## Crystals that contain scandium: search by formation energy

This section searches 11 crystals that contain scandium for a formation energy of -2.87 eV/atom within 0.09 eV/atom, calculating one candidate after another with PBEsol in VASP. The mean nearest-neighbour distance of each candidate is known from earlier calculations and is listed below.

| candidate | mean nearest-neighbour distance (Å) |
|---|---|
| YScGa2N4 (Cmmm) | 2.222 |
| Sc3Ag2Ir (P-3m1) | 2.831 |
| Na3Sc3Ga2N6 (P-6) | 2.014 |
| Sc2ZrHf5N2 (Amm2) | 2.352 |
| Cs2ScAuCl6 (P-3m1) | 2.743 |
| ScGa2InN4 (R3m) | 2.182 |
| Sc2AlN3 (C2/c) | 2.125 |
| CaSc2HfO6 (P4/mmm) | 2.115 |
| Sc2SiGeO7 (C2/m) | 1.757 |
| ScAl3Cd2O8 (R-3m) | 1.977 |
| Sc3Ga2InN6 (C2/m) | 2.171 |

Among crystals that contain scandium, a larger mean nearest-neighbour distance has in earlier results mostly gone with a higher formation energy. The choice of candidates follows this rule. The first run, on Sc3Ga2InN6, yields -1.03 eV/atom. The result exceeds the target. The next candidate has a smaller mean nearest-neighbour distance: Sc2SiGeO7 (1.757 Å), giving -2.95 eV/atom. This is the crystal sought. The search is complete after two runs.